# Mean nearest-neighbour distance of AlAsO4 (I-4) as a function of share of As replaced by P

At which share of As replaced by P does the mean nearest-neighbour distance of AlAsO4 (I-4) come to 1.7210 Å, within 0.0070 Å? Calculations with MACE-MPA-0 in MACE are used to answer this. The available settings are limited to 0, 25, 50, 75 and 100 %.

Starting at 100 %, the result is 1.5732 Å. Starting from an extreme setting gave a value that is too low. That leaves settings on one side only, and the next run, with 50 %, gives 1.6434 Å.

Continuing in the same direction, the next run is at 25 % and yields 1.6799 Å. The previous step did not go far enough, so 0 % is tried next, with the result 1.7184 Å. The value falls inside the tolerance, which ends the search.